At what pressure does the volume per atom of NbN (WC type) reach 10.453 Å³ within 0.007 Å³? Runs with AM05 in VASP settle this. Calculations are available only at 0, 1.5, 3 and 4.5 GPa, so the answer must be chosen from these settings.

At 3 GPa, the starting point, the result is 10.501 Å³.
It is known that pressure lowers the volume per atom. The present value is too high, so the search moves to 4.5 GPa and obtains 10.457 Å³.
This meets the target of 10.453 Å³ within the tolerance, and no further runs are needed.